The search covers 11 crystals that contain gallium and seeks a maximum zone-centre phonon frequency without LO shift of 710.0 cm⁻¹, within 10.0 cm⁻¹. Each step is one MACE-MPA-0+D3(BJ) calculation in MACE 0.3.16.

The bulk modulus of each candidate is known from earlier calculations and listed below.

| candidate | structure | bulk modulus (GPa) |
|---|---|---|
| GaInCu2O4 | P2/m | 135 |
| AlGa2In2Sb5 | R3m | 50 |
| Al2GaBSb4 | Pm | 68 |
| AlGa4Sb5 | I-4m2 | 56 |
| Al4GaAs5 | I-4 | 87 |
| Al5Ga2As7 | C2 | 85 |
| La2AlGaO6 | R-3 | 188 |
| GaIn3Cu4O8 | C2/m | 124 |
| YGaCO | P6_3mc | 145 |
| Ga3In5S8 | P3m1 | 26 |
| GaInS2 | P3m1 | 30 |

For crystals that contain gallium, a higher bulk modulus has mostly gone with a higher maximum zone-centre phonon frequency without LO shift in earlier results, and the choice follows this.

1. The search starts with Al4GaAs5, which gives 342.9 cm⁻¹.
2. Too low, so next a crystal with a higher bulk modulus: La2AlGaO6, at 188 GPa. It gives 712.8 cm⁻¹.

The search is over: this is the crystal sought. Total: two runs.